## Tuning the density of ZrHfN2 (P-6m2) by strain along [1-100] under uniaxial stress

At what strain along [1-100] under uniaxial stress does the density of ZrHfN2 (P-6m2) reach 10.54 g/cm³, within 0.01 g/cm³? Calculations with optB86b-vdW in VASP 6.6.1 were used to find out. Bear in mind that we can only look at -0.5, 0, +0.5 and +1 %, since those are the settings for which runs can be done here.

At +0.5 %, the starting point, the result is 10.48 g/cm³. The value so far is too low. Since stretching a crystal usually lowers its density, the next setting to try is 0 %, which gives 10.51 g/cm³. From the last two runs, a linear estimate places the target at about −0.50 %. At −0.5 %, the closest available setting, the result is 10.54 g/cm³. That is close enough to the target of 10.54 g/cm³, and the search ends.

Each run discussed above appears in the table below, in the order it was performed.

| strain (%) | density (g/cm³) |
|---|---|
| 0.5 | 10.48 |
| 0 | 10.51 |
| −0.5 | 10.54 |